Problem: at which biaxial strain in the (0001) plane does the mean nearest-neighbour distance of AlGa3Sb2As2 (R3m) reach 2.569 Å, within 0.001 Å? We answer this with MACE-MPA-0 calculations in MACE. Calculations are available only at the following settings: 0, +0.75, +1.5 and +2.25 %.

We begin at 0 % and obtain 2.552 Å. The value so far is too low. Because stretching a crystal usually moves its atoms apart, the next setting should lie on the side this indicates, so we try +1.5 %. It gives 2.564 Å. From a linear estimate based on the last two results, the target lies near +2.12 %. At +2.25 %, the closest setting, the result is 2.570 Å. Here the result meets the target within the tolerance, and the search is complete after three runs.